**Control of the biaxial strain in the (100) plane to set the in-plane stress of NiCu2Ru (Cm)**

The target is an in-plane stress of -8.2 GPa ± 0.7 GPa for NiCu2Ru (Cm). The biaxial strain in the (100) plane is varied and each setting is evaluated with PBE in the unnamed code. Calculations are available only at the following settings: -2, -1, +1 and +2 %.

An initial run at -1 % gives -3.8 GPa. The current value is too high. Since more stretching needs more tensile stress, the next run uses -2 % and gives -8.1 GPa. As this is within tolerance of the target value, no further runs are needed.